**How to find the biaxial strain in the (100) plane that gives Ga2InN3 (Cm) a wanted minimum direct gap**

Our question is simple to state: what biaxial strain in the (100) plane brings the minimum direct gap of Ga2InN3 (Cm) to 0.29 eV, to within 0.02 eV? Calculations with PBE in CP2K will tell us. Runs are available at -2, -1, 0, +1 and +2 % and at no other settings.

The first run, at -1 %, gives 0.58 eV.

The value is above the target, but a single run does not show the direction. A second run at -2 % gives 0.60 eV.

That was the wrong direction. Turning around, we try 0 % and get 0.53 eV.

We moved in the right direction, just not far enough. At +1 % we get 0.41 eV.

From a linear estimate through the last two runs we get about +2.0 %, so we run at the nearest available setting, +2 %. It gives 0.29 eV.

This result is close enough to the target, so the search stops after five runs.